The task is to find the thickness of a film with (11-20) faces at which the surface energy of CoAg (R-3m) reaches 1.35 J/m², within 0.01 J/m². PBEsol calculations in VASP provide the answer. The available runs cover 5.3, 6.7, 8 and 9.3 Å and no settings in between.

The search begins at 5.3 Å, which gives 1.44 J/m².

The search opens at the extreme end of the range, and the result there is too high. That leaves settings on one side only. We run 8 Å next and obtain 1.37 J/m².

We need to go further in the same direction and run 9.3 Å, which returns 1.35 J/m².

The result lies within the tolerance, which ends the search after three runs.